We look for the strain along [001] under uniaxial stress that gives GaCuS2 (P4/mmm) a volume per atom of 15.610 Å³, within 0.010 Å³, using PBEsol calculations in SIESTA. The available runs cover 0, +1, +2 and +3 % and nothing in between.

The first run, at +3 %, gives 15.690 Å³. It is known that stretching a crystal usually gives it more volume. With the current value too high, the search moves to +1 % and obtains 15.519 Å³. Drawing a straight line through the last two points puts the target near +2.1 %. The closest setting we can use is +2 %, and it yields 15.605 Å³. This result falls inside the tolerance, and the search stops here.